We looked for the biaxial strain in the (10-10) plane that brings the mean nearest-neighbour distance of InP (wurtzite) to 2.5213 Å, with a tolerance of 0.0020 Å, using PBEsol in VASP 6.6.1. The runs were limited to -2.4, -1.6, -0.8 and 0 %, so no other settings were available to us.

We started at 0 % and got 2.5434 Å. Since stretching a crystal usually moves its atoms apart and our value was too high, it made sense to try -1.6 % next. That run gave 2.5261 Å. From a straight line through the last two runs we expect the target at about -2.04 %. The nearest setting is -2.4 %, giving 2.5167 Å. Neither -2.4 % nor -1.6 % gets within the tolerance of the target, even though 2.5213 Å lies between their results and no setting lies between them. The best we have is -2.4 % at 2.5167 Å. Interpolating linearly gives an estimate of about -2.01 %.